### Picking a crystal by its Debye temperature among crystals of space group C2/m

Target: a Debye temperature of 574.69 K, with a tolerance of 20.00 K, from a pool of 12 crystals of space group C2/m. We calculate candidates one by one with PET-OMAD-S in UPET 0.3.1.

Listed below is the known mean atomic mass for each of the candidates.

```json
[
  {"candidate": "Sr3Zn6Sb2As4", "mean atomic mass (u)": 79.9},
  {"candidate": "Hf3Ti2NbN6", "mean atomic mass (u)": 67.3},
  {"candidate": "Ta2Nb2V3N7", "mean atomic mass (u)": 57.0},
  {"candidate": "Nb4W2C3", "mean atomic mass (u)": 86.1},
  {"candidate": "Mg3Sb2", "mean atomic mass (u)": 63.3},
  {"candidate": "Ta3Mo4", "mean atomic mass (u)": 132.4},
  {"candidate": "NbW2Si4Ge2", "mean atomic mass (u)": 79.8},
  {"candidate": "GaIn2Cu3O6", "mean atomic mass (u)": 48.8},
  {"candidate": "Sc5In2N7", "mean atomic mass (u)": 39.5},
  {"candidate": "Y6ScGaN8", "mean atomic mass (u)": 47.5},
  {"candidate": "VW2Si4Ge2", "mean atomic mass (u)": 75.1},
  {"candidate": "Ti4NbN5", "mean atomic mass (u)": 35.4}
]
```

In earlier results for crystals of space group C2/m, the Debye temperature was mostly lower where the mean atomic mass was higher. This tells us which candidate to try next. For VW2Si4Ge2, the first candidate, the Debye temperature is 553.40 K. The result falls short, so we pick Hf3Ti2NbN6, whose mean atomic mass is lower at 67.3 u. We get 566.09 K. So Hf3Ti2NbN6 does it: 566.09 K, reached in two runs.